This record follows a search for the biaxial strain in the (0001) plane that brings the minimum optical phonon frequency of BaLiAs (P-6m2) to 81.52 cm⁻¹, within 0.60 cm⁻¹. All runs used PBE in VASP 6.6.1. Calculations are available only at the following settings: -2.4, -1.2, 0, +1.2 and +2.4 %.

The first run, at 0 %, gives 76.10 cm⁻¹. That is too low, and one run alone does not show which way to go, so a second run is made at +1.2 %. It gives 72.84 cm⁻¹.

A linear estimate from the last two runs puts the target near -2.0 %. We use the closest available setting, -2.4 %, and get 81.63 cm⁻¹. That is close enough to the target of 81.52 cm⁻¹, and the search ends after three runs.